Which biaxial strain in the (001) plane gives TaWO4 (Cmmm) a mean nearest-neighbour distance of 2.03 Å, to within 0.01 Å? PBE runs in VASP settle this. Runs are possible only at the following settings: -1, 0, +1 and +2 %.

At 0 % the first run gives 2.01 Å.

+2 % is chosen next, because the value is too low and stretching a crystal usually moves its atoms apart. It gives 2.05 Å.

The last two runs give a linear estimate of about +1.0 %. At +1 %, the nearest available setting, the result is 2.03 Å.

That is within the tolerance. The search stops here, after three runs.